This search looks for the thickness of a hydrogen-capped film with (001) faces that brings the electron affinity of Ge (P4_32_12) to 3.33 eV, with a tolerance of 0.03 eV, using LDA calculations run in CP2K. Before these calculations, all structures were relaxed with PBEsol. The calculations are restricted to the following settings: 5.3, 7, 8.8 and 10.5 Å.

A first calculation at 8.8 Å gives a value of 3.39 eV. The value is above the target. Since one run alone does not indicate the direction, we try 7 Å, which gives 3.32 eV. The search is therefore complete after two runs.